Which biaxial strain in the (0001) plane gives NiSe (NiAs type) the volume per atom we want?

The task is to find the biaxial strain in the (0001) plane at which NiSe (NiAs type) has a volume per atom of 15.835 Å³, within 0.030 Å³. I use PBE in SIESTA for the calculations. Keep in mind that the calculations cover just -2, -1, 0, +1 and +2 %. Values in between were not computed.

I start at 0 % and get 15.487 Å³.

The value so far is too low. Since stretching a crystal usually gives it more volume, I know which side to search on, and I try +2 % next. It gives 15.851 Å³.

This is within the tolerance of the target, so I stop here after two runs.